At what pressure does FeS2 (Pnnm) have a minimum direct gap of 1.289 eV, within 0.010 eV? This is determined by calculation, using G0W0@LDA in ABINIT 10.8.3. The geometries used here are those obtained from an earlier relaxation with PBEsol. For this study, calculations are possible at 0, 5, 10 and 15 GPa and at no other setting.

At 0 GPa the result is 1.097 eV. The first result, taken at the end of the range, falls short of the target. That leaves settings on one side only, and 10 GPa is tried next, giving 1.286 eV. This meets the target of 1.289 eV within tolerance. The search is complete after two runs.